Using MACE-MPA-0 in MACE 0.3.16, we search for the biaxial strain in the (110) plane at which the volume per atom of In8As7P (I-42m) equals 29.9 Å³, give or take 0.1 Å³. Calculations are available only at -0.75, 0, +0.75 and +1.5 %, so the answer has to be one of these settings.

At -0.75 %, the starting point, the result is 29.0 Å³. With the value too low, the relevant fact is that stretching a crystal usually gives it more volume. Accordingly the next run uses +0.75 %, giving 29.5 Å³. Fitting a straight line to the last two runs puts the target at about +1.95 %. We take +1.5 %, as close as we can get, and find 29.8 Å³. This lies within the tolerance, so 29.9 Å³ counts as reached after three runs in total.